## Tuning MoSi2 (I4/mmm) to a set lattice parameter a through the pressure

Target: a lattice parameter a of 3.12 Å for MoSi2 (I4/mmm), within 0.01 Å. The pressure is varied. Runs use PBEsol in Quantum ESPRESSO. Runs are available only at 0, 4, 8 and 16 GPa.

Starting at 4 GPa gives 3.17 Å.

The value so far is too high. Since pressure usually shortens the lattice parameters, the next setting is 16 GPa. It gives 3.12 Å. This meets the target of 3.12 Å. No further runs.